Using UPET 0.3.1 and PET-OMAD-S, the maximum zone-centre phonon frequency without LO shift is calculated for candidates from a set of 11 crystals that contain phosphorus, one at a time, until a value within 10.00 cm⁻¹ of 358.92 cm⁻¹ is found.

Candidates and their known mean atomic mass:

| candidate | mean atomic mass (u) |
|---|---|
| BP (wurtzite) | 20.89 |
| Cd4P2Se (P-6m2) | 84.37 |
| Al2GaAsP2 (I-4m2) | 43.43 |
| AlIn4As4P (Cm) | 81.69 |
| Si3Sn3P8 (Pm) | 49.16 |
| Al2PN (Cm) | 24.74 |
| Al2PN (Pmn2_1) | 24.74 |
| In6PN5 (P3m1) | 65.83 |
| Nb2AsP (Pmm2) | 72.93 |
| Mg3SbP (Pmm2) | 45.13 |
| Ga2In3As2P3 (Imm2) | 72.67 |

For crystals that contain phosphorus, earlier results indicate that mean atomic mass and maximum zone-centre phonon frequency without LO shift mostly move in opposite directions: a higher mean atomic mass goes with a lower maximum zone-centre phonon frequency without LO shift. This relation is used to select candidates.

Starting with Al2PN (Cm), the calculation yields a maximum zone-centre phonon frequency without LO shift of 635.35 cm⁻¹.

Since the value exceeds the target, the search moves to a higher mean atomic mass. In6PN5, at 65.83 u, gives 557.36 cm⁻¹.

The value is too high. AlIn4As4P, with its higher mean atomic mass of 81.69 u, is calculated next and yields 366.72 cm⁻¹.

The result agrees with the target of 358.92 cm⁻¹ within the tolerance. This crystal is therefore the one sought, found after three runs.